## Ge3SnSe2S2 (Pm): band gap controlled by biaxial strain in the (001) plane

At what biaxial strain in the (001) plane does Ge3SnSe2S2 (Pm) have a band gap of 0.90 eV, within 0.02 eV? Calculations with rev-vdW-DF2 in Quantum ESPRESSO answer this. Calculations are available only at the following settings: -1.6, -0.8, 0, +0.8 and +1.6 %.

At 0 %, the starting point, the result is 0.76 eV.

The result falls short of the target. To find the direction, a second run follows at -0.8 % and yields 0.68 eV.

A straight line through the last two runs reaches the target at about +1.40 %. The nearest available setting is +1.6 %, which gives 0.91 eV.

The search is complete after three runs, since the result lies within the tolerance.